Target: minimum direct gap of PbTiO3 (P4mm) equal to 4.3 eV, tolerance 0.1 eV. Variable: biaxial strain in the (001) plane. Method: G0W0@PBE. Program: ABINIT 10.8.3. Prior to these calculations, all structures were relaxed with PBEsol. Runs are available only at the following settings: -1.6, -0.8, 0, +0.8 and +1.6 %.

First run: setting +0.8 %, result 3.6 eV. This is below the target. One run does not show in which direction to move, so a second run is made at 0 %. It gives 3.8 eV. Assuming a linear dependence between the last two runs gives -2.00 %. The closest setting available, -1.6 %, yields 4.3 eV. This meets the target within the tolerance, which concludes the search.